## Finding the biaxial strain in the (0001) plane that sets the volume per atom of Ni3Pd3Si2Ge (P-6)

Which biaxial strain in the (0001) plane brings the volume per atom of Ni3Pd3Si2Ge (P-6) to 13.208 Å³? We accept results within 0.007 Å³. Each run is done with UPET at the PET-OMat-S level. Only the settings 0, +0.8, +1.6 and +2.4 % are available for runs.

We start at 0 %. The result is 13.063 Å³. So far the result is too low. From physics, stretching a crystal usually gives it more volume. The next setting is chosen on the side this points to. +1.6 % gives 13.163 Å³. A straight line through the last two runs reaches the target at about +2.32 %. The nearest available setting is +2.4 %, which gives 13.208 Å³. That is within the tolerance of the target. The search ends here.